A search among crystals of space group R3m that contain selenium for a given elastic constant C12

The following question is considered: which of 8 crystals of space group R3m that contain selenium has an elastic constant C12 of 20.73 GPa, within 0.70 GPa? The elastic constant C12 is obtained with PBE in GPAW, one candidate after another. For each candidate, the mean nearest-neighbour distance has already been calculated. The values are given below.

| candidate | mean nearest-neighbour distance (Å) |
|---|---|
| ZnCdSeS | 2.48 |
| GeSnTeSe | 2.87 |
| MgZnSeS | 2.45 |
| MgHgTeSe | 2.68 |
| GeSe | 2.67 |
| Zn2TeSe | 2.53 |
| Na2Li2TeSe | 2.85 |
| Na2Li2SeS | 2.71 |

For crystals of space group R3m that contain selenium, a larger mean nearest-neighbour distance has mostly been found to go with a lower elastic constant C12 in earlier results, and the choice of the next candidate is guided accordingly. The search begins with ZnCdSeS, and its elastic constant C12 is found to be 38.53 GPa. This result is too high, so a crystal with a larger mean nearest-neighbour distance is taken next: Na2Li2TeSe, with a mean nearest-neighbour distance of 2.85 Å. It gives 20.53 GPa. The target of 20.73 GPa is met within the tolerance, and the search among the crystals ends here.